### Searching among films that contain arsenic for a target work function

The question is which of 10 films that contain arsenic reaches a work function of 3.702 eV, to within 0.070 eV. Each candidate is calculated in turn using rev-vdW-DF2 in CP2K. For each candidate, the mean nearest-neighbour distance was already available from earlier calculations:

```
candidate           crystal structure                     film  mean nearest-neighbour distance (Å)
BaPdAs(11-20)                   P-6m2                    4.3 Å                                 2.68
Hf2Ge2SbAs(100)                     –   8 Å, As at the surface                                 2.75
NiSi2AsP2(010)                      –  11 Å, As at the surface                                 2.29
BaRu2As2(101)                  I4/mmm                    7.8 Å                                 2.63
Sc5In5As4N6(11-20)                  –   8 Å, As at the surface                                 2.29
BaRh2As2(101)                  I4/mmm                    7.7 Å                                 2.60
AlGa2As2N(100)                  I-4m2                    5.7 Å                                 2.22
KSnAs(10-10)                   P6_3mc                   10.7 Å                                 2.92
MoSiAs(001)                         –   8 Å, As at the surface                                 2.64
Cu4SbAs(001)                        –  12 Å, As at the surface                                 2.59
```

For films that contain arsenic, earlier results show that a larger mean nearest-neighbour distance mostly goes with a smaller work function, and the choice of candidates followed this trend.

The first candidate is Sc5In5As4N6(11-20), and its work function comes out as 4.541 eV.

The result is above the target, so we choose a crystal with a larger mean nearest-neighbour distance, namely BaRh2As2(101) (2.60 Å). It gives 3.736 eV.

The search stopped here, since this crystal gives the required value within the tolerance.